### Searching crystals that contain zirconium for a wanted bulk modulus

The task was to find a crystal with a bulk modulus of 117.73 GPa, within 6.00 GPa, among 9 crystals that contain zirconium. Calculations used PET-OMat-S in UPET, one crystal after another.

Earlier work had computed the formation energy for all candidates. The values follow.

```
candidate            formation energy (eV/atom)
ZrHf4NbN6 (P3m1)                         -1.680
ZrPd7As2 (I4/mmm)                        -0.550
Zr7HfN8 (P2/m)                           -1.818
Zr3Hf2TiC2N4 (Amm2)                      -1.520
Zr4In2CN (P-3m1)                         -0.934
ZrTiSi2 (P2_1/m)                         -0.825
Zr3HfSi6Ge2 (C2)                         -0.523
ZrAl2Cu (P4/nmm)                         -0.314
ZrHf2WC4 (C2/m)                          -0.737
```

The choice followed earlier results for crystals that contain zirconium. In these, the bulk modulus was mostly lower where the formation energy was higher.

A first calculation on ZrHf2WC4 gave a bulk modulus of 253.76 GPa. The result was above the target. We chose ZrAl2Cu, whose formation energy was higher at -0.314 eV/atom. It gave 97.14 GPa. From the last two results, a straight line pointed to a formation energy near -0.370 eV/atom. We took Zr3HfSi6Ge2, whose formation energy was -0.523 eV/atom. It gave 118.71 GPa. This crystal met the target of 117.73 GPa. The search ended.